**Screening crystals of space group Pmm2 by minimum direct gap**

There are 9 crystals of space group Pmm2 to choose from. We want one whose minimum direct gap is 2.25 eV, to within 0.05 eV. The minimum direct gap is calculated for each candidate in turn, with VASP 6.6.1 at the LDA level. Before these calculations, all structures had been relaxed with PBE+D3(BJ).

The mean atomic mass is already known for every candidate. It is listed below.

| candidate | mean atomic mass (u) |
|---|---|
| Mg2ZrGeO6 | 30.8 |
| W3MoS8 | 75.3 |
| W3MoSe8 | 106.6 |
| Sr2ZrGeO6 | 43.5 |
| WMo3Se8 | 92.0 |
| Mo2SeS3 | 61.2 |
| W3MoTe4Se4 | 122.8 |
| WMo3S8 | 60.7 |
| ZrGePb2O6 | 67.4 |

The choice is guided by earlier results for crystals of space group Pmm2. They show that a higher mean atomic mass mostly comes with a smaller minimum direct gap.

Candidate 1 is WMo3Se8. It gives 1.01 eV. The result is below the target. The next candidate should have a lower mean atomic mass. We take Sr2ZrGeO6, whose mean atomic mass is 43.5 u, and get 2.28 eV. The result is close enough to the target. So this crystal is the one we wanted.